The search is for one of 12 crystals that contain platinum with a mean nearest-neighbour distance of 2.58 Å, give or take 0.01 Å. Each candidate is calculated in turn with LDA in SIESTA. To guide the search, the mean atomic mass of each candidate is listed below:

```
candidate    structure  mean atomic mass (u)
NiPt3Si4            Pm                 94.53
NiPt3Te4           R3m                144.29
PtS2              Pa-3                 86.40
PtSnSe2S2         P2/m                 89.31
Ti2Al3PtRu4        R3m                 77.60
PtSn3S8           C2/m                 67.31
NbPtS4            C2/m                 69.37
AgAu3PtIr         P4mm                181.01
HfPtTe4           P2/m                147.33
NiPt            P4/mmm                126.89
PtWS4             P2/m                 84.53
HfPtTe2Se2          Pm                131.12
```

Among crystals that contain platinum, a higher mean atomic mass has mostly gone together with a larger mean nearest-neighbour distance in earlier results. That helps decide which candidate to try. Our first calculation, for HfPtTe2Se2, gives 2.62 Å. The value lies above the target. A crystal with a lower mean atomic mass should help, so NiPt (126.89 u) is next, giving 2.58 Å. This is the crystal we were looking for.